**Screening of crystals of space group R-3m that contain oxygen for a target transverse speed of sound**

Which of 10 crystals of space group R-3m that contain oxygen has a transverse speed of sound of 3.96 km/s, within 0.10 km/s, is determined by calculating the transverse speed of sound for one candidate at a time with PBEsol in GPAW.

For each candidate, the volume per atom has been obtained in earlier calculations. The values are as follows.

```json
[
  {"candidate": "ZrHfO4", "volume per atom (Å³)": 10.73},
  {"candidate": "BaCdC2O6", "volume per atom (Å³)": 13.51},
  {"candidate": "K2SrC2O6", "volume per atom (Å³)": 14.77},
  {"candidate": "Ni3Pb2O2", "volume per atom (Å³)": 15.56},
  {"candidate": "NiO", "volume per atom (Å³)": 8.76},
  {"candidate": "RbKSn2O3", "volume per atom (Å³)": 21.89},
  {"candidate": "ZrTiO4", "volume per atom (Å³)": 9.95},
  {"candidate": "BaMgC2O6", "volume per atom (Å³)": 12.08},
  {"candidate": "Cu3AgO2", "volume per atom (Å³)": 13.83},
  {"candidate": "Ti2CO", "volume per atom (Å³)": 9.81}
]
```

The choice is guided by earlier results for crystals of space group R-3m that contain oxygen, in which a larger volume per atom mostly came with a lower transverse speed of sound.

1. Calculation of the first candidate, ZrHfO4, yields 3.67 km/s.
2. As the last value lies below the target, Ti2CO, with a smaller volume per atom of 9.81 Å³, follows. It yields 5.30 km/s.
3. A linear estimate from the last two results places the target at a volume per atom near 10.57 Å³. The closest remaining candidate is ZrTiO4, at 9.95 Å³, which yields 4.22 km/s.

In total, three runs were made. According to the results and the rule of the search, the volume per atom of the wanted crystal should lie between 9.95 Å³ and 10.73 Å³. Since no untried candidate has a value in that range, the search is stopped. The nearest result was that of ZrTiO4, 4.22 km/s.